Adjusting the biaxial strain in the (010) plane to reach a wanted volume per atom in Si7Ge4Sn (Cm)

Problem: at which biaxial strain in the (010) plane does the volume per atom of Si7Ge4Sn (Cm) reach 21.0 Å³, within 0.1 Å³? We answer this with calculations using PBEsol in Quantum ESPRESSO. Runs are possible only at the settings -3, -2, -1 and 0 %.

A first calculation at 0 % yields 21.9 Å³.

Physics helps here: stretching a crystal usually gives it more volume. The current value is too high. So we move to −1 %. Its result is 21.6 Å³.

From the last two points, a straight line predicts the target at roughly −3.0 %. We choose −3 %, which is closest. The result is 21.0 Å³.

The value matches the target within the tolerance. The search is complete after three runs.